We seek the pressure that brings the volume per atom of PI3 (R-3) to 30.971 Å³, within 0.600 Å³, using r2SCAN+D3(BJ) calculations in VASP. The admissible settings are 0, 2, 4 and 8 GPa, and no others.

First run, at 0 GPa: 39.597 Å³. The value is too high. Given that pressure lowers the volume per atom, the appropriate next setting is 4 GPa. The run with 4 GPa gives 30.757 Å³.

That meets the target of 30.971 Å³ within the tolerance, so no further run is needed. Exact value 30.971 Å³: at about 3.90 GPa, by interpolation between runs.